The search looked for a transverse speed of sound of 5.1 km/s, within 0.1 km/s, among 11 crystals of three elements. Each candidate was calculated in turn in UPET at the PET-OMat-S level.

For all candidates, the mean atomic mass was known beforehand:

| candidate | mean atomic mass (u) |
|---|---|
| CaTiO3 (cubic perovskite) | 27.19 |
| YMgGe (P6_3/mmc) | 61.95 |
| MgCd2Te3 (P3m1) | 105.32 |
| InCuPd2 (P3m1) | 97.80 |
| Zn3TeS2 (I-4m2) | 64.64 |
| HfVO4 (Pmn2_1) | 48.90 |
| AlNiCu2 (P2/m) | 53.19 |
| TaVN2 (P3m1) | 64.98 |
| Al5Co2Ir3 (C2/m) | 82.94 |
| Ga4InN5 (Immm) | 46.37 |
| CoNi2Pd (R3m) | 70.68 |

The choice of candidates followed earlier results for crystals of three elements, in which a higher mean atomic mass mostly came with a lower transverse speed of sound.

For the first candidate, AlNiCu2, the result was 2.7 km/s. Since the value fell short of the target, the next candidate was CaTiO3, with a lower mean atomic mass of 27.19 u. Its result was 5.1 km/s. The search ended here, since this was the crystal that had been sought.